To find which of 11 films that contain phosphorus reaches an ionisation energy of 5.82 eV within 0.04 eV, the candidates are calculated one after another with VASP at the HSE06 level. The crystal structures used here had previously been relaxed with PBE.

Earlier calculations provide the band gap for every candidate, as summarised below.

```
candidate          crystal structure    film  band gap (eV)
InBPN(11-20)                     R3m   6.8 Å           1.24
Al4AsP3(11-20)                   R3m   9.8 Å           1.61
Ga3Sb2P(100)                   I-4m2   8.5 Å           1.03
Al3AsP2(11-20)                  P3m1   3.9 Å           2.93
Al5As2P3(11-20)                  R3m   4.0 Å           2.89
AlIn2AsP2(010)                  Imm2  12.4 Å           1.93
GaCuPCl(11-20)                   R3m   7.7 Å           2.87
Al3PN2(110)                   Cmc2_1  10.1 Å           3.15
GaInP2(11-20)                   P3m1   6.1 Å           1.79
In2PN(11-20)                    P3m1   7.8 Å           1.21
AlIn4As2P3(11-20)                R3m   4.2 Å           2.47
```

Since earlier results for films that contain phosphorus show that those with a larger band gap mostly have a higher ionisation energy, the band gap of each candidate offered a guide to where its ionisation energy would lie.

1. In2PN(11-20) is taken as the first candidate and yields 5.65 eV.
2. Too low a result leads next to InBPN(11-20), whose band gap of 1.24 eV is larger, and the calculation gives 5.33 eV.
3. That InBPN(11-20) moves the result away from the target shows the limits of the rule of thumb, since the band gap is not all that counts. As the result falls short of the target, the search turns to a crystal with a larger band gap, namely AlIn2AsP2(010) (1.93 eV), and obtains 5.61 eV.
4. Joining the last two results by a straight line suggests a band gap near 2.45 eV. The nearest remaining candidate is AlIn4As2P3(11-20), with 2.47 eV, for which the result is 5.82 eV.

This crystal is therefore the one that was sought, and the search ended there.